### Search among crystals with the bcc structure for a given elastic constant C12

Among 10 crystals with the bcc structure, one is sought whose elastic constant C12 lies within 7.00 GPa of 280.79 GPa. Each candidate is calculated in turn with optB86b-vdW in VASP.

For each candidate, the mean nearest-neighbour distance is already available from previous calculations, as follows.

| candidate | mean nearest-neighbour distance (Å) |
|---|---|
| Mo | 2.72 |
| Nb | 2.86 |
| Ta | 2.86 |
| Au | 2.83 |
| Mn | 2.40 |
| W | 2.74 |
| Na | 3.62 |
| Ti | 2.79 |
| In | 3.27 |
| Ag | 2.82 |

Within crystals with the bcc structure, the mean nearest-neighbour distance and the elastic constant C12 have so far tended to move in opposite directions, those with a larger mean nearest-neighbour distance mostly having a lower elastic constant C12. This informs the selection.

The first candidate is W, and its elastic constant C12 comes out at 211.44 GPa. Too low. Moving to a smaller mean nearest-neighbour distance, the search takes Mn, whose mean nearest-neighbour distance is 2.40 Å, and obtains 281.73 GPa. This is the crystal that was sought, and the search ends.